We want to find the strain along [100] under uniaxial stress at which In8CuAg3 (C222) has a volume per atom of 22.609 Å³, to within 0.006 Å³. The calculations use PBE in VASP. Keep in mind that the runs are limited to -2.4, -1.6, -0.8 and 0 %.

We start at 0 % and get 22.652 Å³. So far the result is too high. We know that stretching a crystal usually gives it more volume. That points us to −0.8 %, and this run gives 22.605 Å³. This is within the tolerance, and no further runs are needed. If we interpolate between the runs, the value hits 22.609 Å³ exactly at roughly −0.732 %.